The task is to find, among 13 crystals of three elements, a crystal with a density of 5.304 g/cm³ to within 0.200 g/cm³. Each candidate is calculated in turn with r2SCAN in VASP. The following table collects the mean atomic mass, which is known in advance for all candidates.

```
candidate  structure  mean atomic mass (u)
In4Sb3As        Cmmm                 112.4
InCuSn          P3m1                  99.0
GeCO4            I-4                  24.8
Ga4SbP3       P6_3mc                  61.7
Al3CoNi         P3m1                  39.7
CsK5S6          Amm2                  43.4
LiY2Pt       Heusler                  95.0
TiNbN2         P-6m2                  42.2
WMoC            Pnc2                  97.3
SrMg2N2        P-3m1                  32.8
Ag3SBr            R3                  87.1
AlIn4As5         R3m                  86.1
Nb3WO8          C2/m                  49.2
```

Earlier results for crystals of three elements show that those with a higher mean atomic mass mostly have a higher density, and this guided the choice of candidates. The first candidate is SrMg2N2, whose density comes out as 3.806 g/cm³. With the result too low, the search moves to CsK5S6, whose mean atomic mass of 43.4 u is higher, and obtains 2.245 g/cm³. The result for CsK5S6 runs against the rule of thumb and away from the target, indicating that the mean atomic mass does not fully determine it. The search proceeds. With the result too low, the search moves to AlIn4As5, whose mean atomic mass of 86.1 u is higher, and obtains 5.233 g/cm³. Its value matches the target of 5.304 g/cm³ within the tolerance, so this crystal is the one the search was looking for.